Finding the pressure at which BAs (wurtzite) reaches a set minimum direct gap

We look for the pressure that brings the minimum direct gap of BAs (wurtzite) to 2.34 eV, within 0.02 eV, calculating each setting with PBEsol in the unnamed plane-wave code. The settings available for the runs are -2, -1, 0, 0.3, 0.7, 1.5, 5 and 7.5 GPa, and no others.

First setting: 0 GPa. Result: 2.16 eV.

Too low so far. To learn which way to move, we add a run at 1.5 GPa, which gives 2.21 eV.

The linear estimate from the last two runs puts the target near 5.40 GPa. We run at 5 GPa, the closest setting available, and get 2.33 eV.

The result matches the target within the tolerance, so we stop here.